For AlGa2InSb4 (Cm), the question is which pressure gives a lattice parameter c of 7.510 Å, with a tolerance of 0.010 Å. The runs use PBE in GPAW. Calculations are available only at 0, 1.5, 3, 4.5 and 6 GPa.

A first run at 1.5 GPa yields 7.649 Å.

So far the value is too high. It is known that pressure usually shortens the lattice parameters, and this points to 3 GPa as the next setting. The calculation there gives 7.575 Å.

On a straight line through the last two runs, the target falls at roughly 4.3 GPa. The next run is therefore at 4.5 GPa, which gives 7.508 Å.

This meets the target of 7.510 Å within the tolerance, which ends the search.